**Pressure as a means of setting the mean nearest-neighbour distance of GeSiC2 (C2/m)**

The aim is to find the pressure that brings the mean nearest-neighbour distance of GeSiC2 (C2/m) to 1.7828 Å with a tolerance of 0.0005 Å. Calculations are carried out at the GFN1-xTB level in tblite. The search is restricted to the discrete settings 0, 1.5, 3 and 6 GPa.

A first run is performed at 0 GPa and gives 1.7849 Å. The result to date is too high. It is established that pressure usually brings the atoms closer together, so the search continues with 3 GPa, for which a value of 1.7805 Å is obtained. From a linear estimate through the last two points, the target should lie at roughly 1.4 GPa. At 1.5 GPa, the closest available setting, we obtain 1.7828 Å. As this matches 1.7828 Å within the tolerance, the procedure is complete after three runs.

The table below collects every run reported here, in the sequence in which it was performed.

\begin{tabular}{lr}
\hline
pressure (GPa) & mean nearest-neighbour distance (Å) \\
\hline
0 & 1.7849 \\
3 & 1.7805 \\
1.5 & 1.7828 \\
\hline
\end{tabular}